## Search for a given Young's modulus among crystals that contain chromium

To find which of 11 crystals that contain chromium came to a Young's modulus of 169.9 GPa, within 6.0 GPa, candidates were calculated singly in SevenNet 0.13.0 with SevenNet-0. Below, each candidate is listed with its mean nearest-neighbour distance, taken from earlier calculations.

| candidate | structure | mean nearest-neighbour distance (Å) |
|---|---|---|
| NbCrS2O10 | P4 | 1.5797 |
| Ti3CrCu2S8 | R-3m | 2.3128 |
| Sr2TiCrO6 | P4/mmm | 2.1074 |
| NbCr2C3 | P-3m1 | 2.0907 |
| Ti4CrFe2Cu | R3m | 2.5409 |
| CrMoSe2C2 | P2/m | 2.1178 |
| ZnCrFeHg | P4mm | 2.5765 |
| CrInCN | P4/mmm | 2.2528 |
| CrW2O9 | Cmmm | 1.8937 |
| TiCrC2 | R-3m | 2.0720 |
| TiNbCr2C2 | P4mm | 1.9515 |

For crystals that contain chromium, earlier results indicated that the Young's modulus was mostly lower where the mean nearest-neighbour distance was larger. This rule guided the search. For the first candidate, CrMoSe2C2, the result was 63.9 GPa. Since the value fell short of the target, the next candidate was CrW2O9, with a smaller mean nearest-neighbour distance of 1.8937 Å. Its result was 177.2 GPa. A straight line through the last two results put the target at a mean nearest-neighbour distance of about 1.9081 Å. Of the remaining candidates, TiNbCr2C2 came nearest, at 1.9515 Å, and it gave 211.9 GPa. TiNbCr2C2 went against the expected trend, moving away from the target, which showed that more than the mean nearest-neighbour distance mattered. To bring the value down, Sr2TiCrO6 was calculated next, its mean nearest-neighbour distance being 2.1074 Å and thus larger. The result was 171.2 GPa. This was the crystal sought, and the search ended after four runs.